The surface energy of films with (10-10) faces that contain indium: a screening for a target value

Among 11 films with (10-10) faces that contain indium, the aim is to find one with a surface energy of 0.4 J/m², within 0.1 J/m². The surface energy is calculated with PBEsol in VASP 6.6.1, one candidate at a time.

The starting point is the mean nearest-neighbour distance of each candidate, taken from earlier calculations. The table lists them.

<table>
<tr><th>candidate</th><th>crystal structure</th><th>film</th><th>mean nearest-neighbour distance (Å)</th></tr>
<tr><td>Ga2InN3(10-10)</td><td>P-3m1</td><td>5.3 Å</td><td>1.933</td></tr>
<tr><td>In3Sb2As(10-10)</td><td>P-3m1</td><td>10.6 Å</td><td>2.833</td></tr>
<tr><td>ScGa2InO6(10-10)</td><td>P-3m1</td><td>5.7 Å</td><td>1.943</td></tr>
<tr><td>ScInN2(10-10)</td><td>R-3m</td><td>4.7 Å</td><td>2.097</td></tr>
<tr><td>InAuO2(10-10)</td><td>R-3m</td><td>3.8 Å</td><td>2.014</td></tr>
<tr><td>InAs(10-10)</td><td>wurtzite</td><td>7.5 Å</td><td>2.597</td></tr>
<tr><td>SrIn2(10-10)</td><td>P6_3/mmc</td><td>8.7 Å</td><td>3.177</td></tr>
<tr><td>ScAl3In2N6(10-10)</td><td>P31m</td><td>14.8 Å</td><td>1.926</td></tr>
<tr><td>AlInO3(10-10)</td><td>P6_3/mmc</td><td>5.6 Å</td><td>1.895</td></tr>
<tr><td>Mg5In(10-10)</td><td>P-62m</td><td>4.8 Å</td><td>3.103</td></tr>
<tr><td>In(10-10)</td><td>hcp</td><td>8.7 Å</td><td>3.244</td></tr>
</table>

Earlier results for films with (10-10) faces that contain indium show that the mean nearest-neighbour distance and the surface energy mostly move in opposite directions. This trend guides the choice of candidates.

For the first candidate, ScInN2(10-10), the surface energy is 2.5 J/m². The value exceeds the target, so the search moves to a larger mean nearest-neighbour distance. The next candidate, SrIn2(10-10), has 3.177 Å. It yields 1.1 J/m². The result is above the target. Moving to a larger mean nearest-neighbour distance leads to In(10-10), whose mean nearest-neighbour distance is 3.244 Å. The calculation gives 0.4 J/m². This is the crystal that was looked for. No further candidate needs to be examined.